# A hunt through crystals of space group Cc for a given lattice parameter c

Among 8 crystals of space group Cc, we search for one with a lattice parameter c of 6.806 Å, within 0.090 Å, calculating each candidate in turn with LDA in GPAW.

The mean atomic mass of every candidate is already known, as the table below lists.

```
candidate  mean atomic mass (u)
Nb3AsP2                   69.26
Ga2S3                     47.13
Ga2Te3                   104.45
SiGeN2O                   28.95
HfSiN2O                   50.12
Ga3AlAs4                  66.98
ZrSiN2O                   32.66
Be3Te2S                   52.38
```

For crystals of space group Cc, earlier results link the two properties: where the mean atomic mass is higher, the lattice parameter c is mostly larger too. That pattern steers the search.

We begin with SiGeN2O, which gives 4.969 Å. Too low. We turn to Nb3AsP2, whose mean atomic mass is higher at 69.26 u, and obtain 6.122 Å. Since the value lies below the target, we choose Ga2Te3 for its higher mean atomic mass, 104.45 u. Its result is 7.828 Å. For a crystal that meets the target of 6.806 Å, the results and the search rule call for a mean atomic mass from 69.26 u to 104.45 u. That is where the search stops, because no untried candidate falls in the range. The closest value so far, 6.122 Å, belongs to Nb3AsP2.